Here, 12 crystals with the antifluorite structure are candidates for a Fermi velocity of 7.55 ×10⁵ m/s, with a tolerance of 0.30 ×10⁵ m/s. Their Fermi velocities are calculated singly with PBE, run in Elk, until one fits. The geometries were not optimised in these calculations but taken from an earlier relaxation with PBEsol.

Each candidate's mean atomic mass is known from the outset and appears in the table below.

```
candidate  mean atomic mass (u)
In2Cd                     114.0
Ir2N                      132.8
Ga2Pt                     111.5
Al2Au                      83.6
Al2Pt                      83.0
Rh2P                       78.9
Ga2Au                     112.1
Mg2Sb                      56.8
Ti2Co                      51.6
Co2P                       49.6
Zn2Au                     109.2
Ir2P                      138.5
```

In crystals with the antifluorite structure, as earlier calculations show, a higher mean atomic mass mostly coincides with a higher Fermi velocity. The search takes this tendency as its guide.

Calculated first, In2Cd has a Fermi velocity of 13.14 ×10⁵ m/s. The last result lies above the target, which points to a crystal with a lower mean atomic mass. Mg2Sb, at 56.8 u, produces 7.67 ×10⁵ m/s. With this value close to 7.55 ×10⁵ m/s, the search has found its crystal after two runs.